## Working out the biaxial strain in the (0001) plane needed for a given mean nearest-neighbour distance in EuMg2Bi2 (P-3m1)

We used MACE with MACE-MPA-0 to work out which biaxial strain in the (0001) plane gave EuMg2Bi2 (P-3m1) a mean nearest-neighbour distance of 3.041 Å, allowing 0.001 Å either way. Only the settings 0, +0.8, +1.6 and +2.4 % are admissible for the calculations.

The first run, at +0.8 %, gave 3.054 Å.

Since stretching a crystal usually moves its atoms apart, and our value was too high, we went to 0 % next. It came out at 3.041 Å.

That fell inside the tolerance, and we were done after two runs.